Goal of this workflow: among 11 crystals that contain manganese, find one whose maximum atomic spin moment is within 0.1 μB of 4.2 μB. The candidates are calculated one at a time in SIESTA at the PBEsol level.

From earlier calculations, the volume per atom of every candidate is already known:

| candidate | volume per atom (Å³) |
|---|---|
| MnAl2FeF10 (C2/m) | 12.0 |
| Ta2MnFeO8 (Cm) | 12.5 |
| MnGaPt2 (Heusler) | 14.5 |
| MnZnCd2S4 (Cm) | 22.5 |
| MnPdSb (I-4m2) | 19.5 |
| VMnAsP (P3m1) | 13.7 |
| MnCrN2F2 (Cmmm) | 11.0 |
| Mn3Co3S2O4 (C2/m) | 10.2 |
| MnCoNi2 (P3m1) | 10.3 |
| MnCdSeS (Cm) | 24.0 |
| CaMgMn2Bi4 (Pmm2) | 25.1 |

Previous results for crystals that contain manganese show maximum atomic spin moment mostly increasing with volume per atom, so the candidates are chosen with that in mind. To begin, we calculate MnCdSeS and obtain 4.4 μB. Above target. Going to a smaller volume per atom, we calculate MnZnCd2S4 (22.5 Å³) and get 4.4 μB. Too high, so we pick a candidate with a smaller volume per atom. MnGaPt2 has 14.5 Å³ and gives 3.8 μB. From the last two results, a linear estimate gives a volume per atom of about 19.8 Å³. MnPdSb, at 19.5 Å³, is the closest remaining candidate, and the calculation gives 4.2 μB. This is the crystal we were looking for, and the search ends here.